**Matching a set maximum zone-centre phonon frequency without LO shift within crystals of three elements**

The aim is to find, among 13 crystals of three elements, one with a maximum zone-centre phonon frequency without LO shift of 273.77 cm⁻¹, within 30.00 cm⁻¹. Candidates are calculated one by one with MACE-MPA-0 in MACE 0.3.16. Known values of mean atomic mass for the candidates:

```
candidate         structure  mean atomic mass (u)
GeSiO3                 Amm2                    30
YSc4N5                 I4/m                    34
Zr6ZnSb2              P-62m                    95
LiTaO3                  R3c                    47
NbBiO4                P-4m2                    61
Ta2CS                  Amm2                   101
Zr2ZnPt                P4mm                   111
TaMoN2               P4/mmm                    76
LiInTe2                 R3m                    94
WMo7N8                P-6m2                    60
CdHg2S3                Imm2                   102
WSiSn                  Cmcm                   110
KNiF3      cubic perovskite                    31
```

Earlier results for crystals of three elements show that those with a higher mean atomic mass mostly have a lower maximum zone-centre phonon frequency without LO shift. This guides the choice. For LiTaO3, the first candidate, the maximum zone-centre phonon frequency without LO shift comes out as 894.14 cm⁻¹. The value is above the target, so WSiSn comes next. Its mean atomic mass, 110 u, is higher, and its result is 288.58 cm⁻¹. This is the crystal sought, and the search ends.